**Setting the c-axis product of resistivity and mean free path of LuAuGe (P6_3mc) by adjusting the pressure**

This search targets a c-axis product of resistivity and mean free path of 80.81 ×10⁻¹⁶ Ω m² (within 2.00 ×10⁻¹⁶ Ω m²) for LuAuGe (P6_3mc) by varying the pressure. All runs use PBEsol in the unnamed code. I could only run calculations at 0, 4, 8 and 12 GPa, so the answer is restricted to these settings.

My first run, at 4 GPa, gives 100.54 ×10⁻¹⁶ Ω m². The value lies above the target. With only one point I cannot tell the direction, so I try 8 GPa next and obtain 88.28 ×10⁻¹⁶ Ω m². A straight line through the last two runs reaches the target at about 10.4 GPa. The nearest available setting is 12 GPa, which gives 80.10 ×10⁻¹⁶ Ω m². The result agrees with 80.81 ×10⁻¹⁶ Ω m² within the tolerance, which concluded the search. In total I made three runs.